Which of the 13 films with (100) faces reaches an ionisation energy of 7.181 eV, within 0.090 eV, follows from calculations with WC in SIESTA 5.4.2, run for one candidate at a time. A separate method, PBEsol, supplies the relaxed crystal structures used here.

Earlier calculations give the band gap of each candidate, as the following table lists.

```
candidate,crystal structure,film,band gap (eV)
SnPb2TeSe2(100),Immm,4.3 Å,0.6
Si5C(100),Imm2,3.5 Å,0.8
Al5As3P2(100),I-4m2,4.0 Å,2.0
MgGeO3(100),C2/m,21.3 Å,1.9
Mg3Br4F2(100),I4/mmm,3.9 Å,2.8
ZnO(100),P4_2/mnm,8.3 Å,1.4
Al2O3(100),C2/m,5.7 Å,4.2
PdSeS(100),Pca2_1,5.8 Å,0.7
Y10Se2O13(100),–,"11 Å, Se at the surface",1.2
TiCrO4(100),Pmn2_1,5.8 Å,0.3
LiSiNO(100),Pca2_1,13.0 Å,3.6
HfO2(100),Pca2_1,10.4 Å,4.1
Ga3Sb2As(100),Imm2,4.2 Å,1.2
```

Earlier results for films with (100) faces show that those with a larger band gap mostly have a higher ionisation energy. This guides the choice of candidates. LiSiNO(100) comes first and gives 6.043 eV. The result falls short of the target. The search moves to a larger band gap and takes Al2O3(100) (4.2 eV), which gives 7.144 eV. With this match, the search concludes after two runs.